Matching a wanted mean nearest-neighbour distance among crystals of space group Cm

To find a mean nearest-neighbour distance of 2.25 Å, within 0.03 Å, among 12 crystals of space group Cm, we calculate the mean nearest-neighbour distance of single candidates in turn, with r2SCAN in VASP 6.6.1.

We start from the mean atomic mass of the candidates, known in advance and given in the following table.

```json
[
  {"candidate": "Zn2Al3InO8", "mean atomic mass (u)": 32.47},
  {"candidate": "Mg3Zn3Cd2O8", "mean atomic mass (u)": 38.87},
  {"candidate": "Ge2Bi2Te5", "mean atomic mass (u)": 133.47},
  {"candidate": "GaIn3P4", "mean atomic mass (u)": 67.26},
  {"candidate": "HfTa6NbC4", "mean atomic mass (u)": 117.09},
  {"candidate": "Al2GaAs3", "mean atomic mass (u)": 58.08},
  {"candidate": "Cd3HgS4", "mean atomic mass (u)": 83.26},
  {"candidate": "Si5PbC6", "mean atomic mass (u)": 34.97},
  {"candidate": "Ga4P3F3", "mean atomic mass (u)": 42.88},
  {"candidate": "Mg4IBr7", "mean atomic mass (u)": 65.29},
  {"candidate": "Cu2GeS3", "mean atomic mass (u)": 49.32},
  {"candidate": "Al2In4Sb3N3", "mean atomic mass (u)": 76.71}
]
```

To choose the next candidate, we use a trend seen in earlier results for crystals of space group Cm: where the mean atomic mass is higher, the mean nearest-neighbour distance is mostly larger as well.

The search opens with Cd3HgS4. Its mean nearest-neighbour distance is 2.55 Å.

The result is above the target. We therefore try Cu2GeS3, with a lower mean atomic mass of 49.32 u, and obtain 2.24 Å.

The search is finished, since this crystal comes close enough to 2.25 Å. It took two runs.